## Selecting from crystals of space group Pm that contain germanium by density of states near the Fermi level

This record asks which of 13 crystals of space group Pm that contain germanium has a density of states near the Fermi level of 0.37 states/eV per atom, to within 0.02 states/eV per atom. The density of states near the Fermi level is calculated for one candidate at a time with PBE in GPAW. Values of mean nearest-neighbour distance from earlier calculations are listed for every candidate below.

\begin{tabular}{lr}
\hline
candidate & mean nearest-neighbour distance (Å) \\
\hline
NiPdSiGe & 2.3872 \\
ZrRu3Si2Ge2 & 2.4856 \\
PdPt5SiGe2 & 2.4933 \\
Ir4Si3Ge & 2.4406 \\
CoPd3Si3Ge & 2.4014 \\
GaFe3Mo3Ge & 2.5979 \\
Ti3PdSi2Ge2 & 2.5721 \\
Fe3Mo3GeSn & 2.6000 \\
Si5Ge2C & 2.1991 \\
HfSiGe2 & 2.5349 \\
Ni2Pt2Si3Ge & 2.3526 \\
ZrPd3Si2Ge2 & 2.5504 \\
Pd2Pt2Si3Ge & 2.4550 \\
\hline
\end{tabular}

Among crystals of space group Pm that contain germanium, a larger mean nearest-neighbour distance has mostly gone with a higher density of states near the Fermi level in earlier results. The search used this as a guide.

The search begins with NiPdSiGe, whose density of states near the Fermi level comes out at 0.29 states/eV per atom. With the result too low, the next choice is Ir4Si3Ge, which has a larger mean nearest-neighbour distance (2.4406 Å). The calculation gives 0.48 states/eV per atom. On a linear estimate the target corresponds to a mean nearest-neighbour distance of about 2.4097 Å. Among those left, CoPd3Si3Ge lies closest with 2.4014 Å. Its result is 0.30 states/eV per atom. The search ended without a match. On the results gathered and the rule that guided the search, the wanted crystal should have a mean nearest-neighbour distance between 2.4014 Å and 2.4406 Å, but none of the untried candidates falls in that range. The closest result was that of CoPd3Si3Ge, at 0.30 states/eV per atom.